For Si3Ge4Sn (P3m1), which biaxial strain in the (11-20) plane brings the mean nearest-neighbour distance to 2.4377 Å, within 0.0010 Å? We calculate it with PBEsol, using VASP 6.6.1. Any run has to use one of -1, -0.5, 0, +0.5 and +1 %. Settings in between are not available.

The first calculation is at 0 %, and it gives 2.4280 Å. So far the result is too low. The physics helps here: stretching a crystal usually moves its atoms apart. Following that, we run +0.5 % and obtain 2.4339 Å.

Fit a straight line to the last two results and the target lands at roughly +0.82 %. At +1 %, the nearest setting, we get 2.4399 Å. +0.5 % and +1 % are neighbouring settings, and the target of 2.4377 Å lies between their results. Neither result is within the tolerance, though. The closer one is +1 %, at 2.4399 Å. A straight line between the two results reaches 2.4377 Å at about +0.82 %.